Our goal: tune the thickness of a film with (001) faces until the ionisation energy of RbBiO2 (C2/c) comes to 5.109 eV, to within 0.006 eV. Each run is an HSE06 calculation done in the unnamed plane-wave code. We took the structures as relaxed with PBE and did not relax them again. The list of possible settings is short: 5, 7.6, 10.1 and 12.6 Å. Nothing outside that list can be run.

We begin at 7.6 Å, which gives 5.046 eV.

The value is below the target, and one point doesn't show us the direction. A second run at 12.6 Å gives 4.993 eV.

That made things worse, which tells us to go the other way. At 5 Å we get 5.112 eV.

This is close enough to 5.109 eV, and we can stop after three runs.